### The volume per atom of MgSe (rock salt) as a function of the isotropic strain

We look for the isotropic strain that brings the volume per atom of MgSe (rock salt) to 21.18 Å³, with a tolerance of 0.10 Å³. The calculations use PBE as implemented in the unnamed code. Runs are only possible at the following settings: -3, -2, -1.5, -1, -0.5, 0, +0.5, +1, +2 and +3 %.

The first run, at 0 %, gives 20.89 Å³. It is well established that a stretched lattice has more volume per atom. With the current value too low, the sensible next choice is +1 %, and it yields 21.52 Å³. From a linear estimate based on the last two runs, the target lies at about +0.46 %. Running at +0.5 %, the nearest available setting, yields 21.20 Å³. This meets the tolerance, and the search ends here, having taken three runs in total.